# Finding the biaxial strain in the (001) plane at which LiNbSO2 (Cc) reaches a target band gap

At which biaxial strain in the (001) plane does the band gap of LiNbSO2 (Cc) reach 0.567 eV, within 0.007 eV? Calculations with PBEsol in VASP answer this. Calculations can be done at 0, +0.75, +1.5 and +2.25 % and at no other setting.

The first run, at 0 %, gives 0.712 eV. A value that is too high at the outermost setting leaves a single direction open. The search therefore continues with +1.5 % and obtains 0.618 eV. A linear estimate from the last two runs puts the target at about +2.31 %. The nearest available setting, +2.25 %, gives 0.567 eV. The result lies close enough to 0.567 eV, so the search stops after three runs.